We ask at which pressure the density of WO3 (P6/mmm) reaches 6.1 g/cm³, within 0.1 g/cm³, and answer with SevenNet-0 calculations in SevenNet 0.13.0. We treat the settings as a discrete list: 0, 5, 10, 15 and 20 GPa. A run at any value outside this list is not possible.

We begin at 20 GPa, which gives 6.8 g/cm³.

The value so far is too high. Since pressure raises the density, we move to 10 GPa, which gives 6.5 g/cm³.

If we draw a straight line through the last two results, it hits the target near -3.3 GPa. At 0 GPa, the nearest setting, we obtain 6.1 g/cm³.

With this value inside the tolerance, the search is complete after three runs.